### Which of the crystals that contain potassium has the minimum direct gap we are after?

Here we search for a minimum direct gap of 5.7 eV, within 0.2 eV, among 10 crystals that contain potassium. Candidates are calculated one at a time with PBE in FLEUR MaX-R8.1. The following table gives the known mean atomic mass for each candidate.

```json
[
  {"candidate": "KCl", "structure": "CsCl type", "mean atomic mass (u)": 37},
  {"candidate": "KLaSn2O6", "structure": "P4/mmm", "mean atomic mass (u)": 51},
  {"candidate": "K6CdTe4", "structure": "P6_3mc", "mean atomic mass (u)": 78},
  {"candidate": "K4ZnP2", "structure": "R-3m", "mean atomic mass (u)": 41},
  {"candidate": "KLaZr2O6", "structure": "P4/mmm", "mean atomic mass (u)": 46},
  {"candidate": "KYTi2O6", "structure": "P4/mmm", "mean atomic mass (u)": 32},
  {"candidate": "K2ClF", "structure": "P4/mmm", "mean atomic mass (u)": 33},
  {"candidate": "RbKCa2F6", "structure": "Fm-3m", "mean atomic mass (u)": 32},
  {"candidate": "KNaGeF6", "structure": "F-43m", "mean atomic mass (u)": 28},
  {"candidate": "K5LiF6", "structure": "P-3m1", "mean atomic mass (u)": 26}
]
```

For crystals that contain potassium, a higher mean atomic mass mostly goes with a smaller minimum direct gap, according to earlier results. This helps us decide which candidate to try.

1. Our first run is for K6CdTe4, which gives 1.7 eV.
2. The value is too low, so we choose KLaZr2O6, which has a lower mean atomic mass of 46 u. The calculation gives 3.3 eV.
3. Too low. Next is KNaGeF6, whose mean atomic mass is lower, at 28 u. Its result is 5.7 eV.

That meets the target of 5.7 eV within the tolerance, so this is the crystal we wanted.